Out of 10 crystals of space group I-42m, I wanted one whose band gap came to 0.66 eV within 0.10 eV. I ran LDA (VWN) calculations in FLEUR MaX-R8.1, one candidate after another. The crystal structures had been relaxed with r2SCAN before these calculations.

The mean atomic mass of each candidate was already known and is listed below.

\begin{tabular}{lr}
\hline
candidate & mean atomic mass (u) \\
\hline
Cu2HgSiSe4 & 83.96 \\
Li2HgSiSe4 & 69.80 \\
Zn2GaCuS4 & 49.03 \\
GaInAu2S4 & 88.34 \\
Mg2AlCuSe4 & 56.88 \\
NaLaHf2O6 & 61.49 \\
Au2HgSiSe4 & 117.31 \\
ZnCu2GeS4 & 49.17 \\
BaZr2PbO6 & 62.30 \\
BaSrZr2O6 & 50.34 \\
\hline
\end{tabular}

In earlier results for crystals of space group I-42m, the band gap was mostly smaller when the mean atomic mass was higher, which I used to pick the next candidate.

First I calculated NaLaHf2O6. Its band gap was 3.82 eV. Since the value was too high, I went for GaInAu2S4, with a higher mean atomic mass of 88.34 u. It came out at 0.00 eV. Joining the last two results with a straight line gave about 83.70 u for the mean atomic mass needed. I picked Cu2HgSiSe4 (83.96 u), the nearest one left, and got 0.00 eV. Too low, so I moved to a lower mean atomic mass and tried Li2HgSiSe4, whose mean atomic mass is 69.80 u. The result was 1.06 eV. After four runs, I stopped the search with nothing found. The target was 0.66 eV. The results and the search rule put the wanted mean atomic mass between 69.80 u and 83.96 u, and no candidate left untried had a mean atomic mass there. The nearest we got was Li2HgSiSe4, with 1.06 eV.